**Which value of the shear strain between [001] and [100] gives AlGa2P3 (Imm2) the wanted minimum direct gap**

At which shear strain between [001] and [100] does the minimum direct gap of AlGa2P3 (Imm2) come to 1.746 eV, within 0.020 eV? We answered this with PBE calculations in Quantum ESPRESSO. Only 0, +2.25, +4.5 and +6.75 % are available as settings for the runs.

Starting at 0 %, we obtain 1.961 eV. Since the first run used an extreme setting and came out too high, the search could only continue in one direction. +2.25 % was next and gave 1.872 eV.

A straight line through the last two runs points to about +5.4 %. The run at +4.5 %, the nearest setting, gives 1.748 eV. This meets the target within the tolerance. The search required three runs.